### Setting the pressure for a given volume per atom of Y2Sc2AlN5 (R3m)

Sought is the pressure at which Y2Sc2AlN5 (R3m) has a volume per atom of 10.873 Å³ (within 0.050 Å³). Calculations with PET-OMat-S+D3(BJ) in UPET are used for this. Runs may be carried out at 0, 5, 10, 15 and 20 GPa, and at no other settings.

The first run is made at 0 GPa, and 11.857 Å³ is obtained. It is known that pressure lowers the volume per atom. With the current value too high, the search was therefore moved to 5 GPa, which gave 11.563 Å³. A straight line through the last two runs reaches the target at about 16.7 GPa. The nearest available setting, 15 GPa, gives 11.070 Å³. Linear estimation from the last two runs points to about 19.0 GPa, so 20 GPa is used as the nearest setting. This yields 10.854 Å³. This result is accepted, as it falls within the tolerance of the target. The search required four runs.

For reference, all runs are collected below in the order in which they were made.

```
pressure (GPa)  volume per atom (Å³)
0                             11.857
5                             11.563
15                            11.070
20                            10.854
```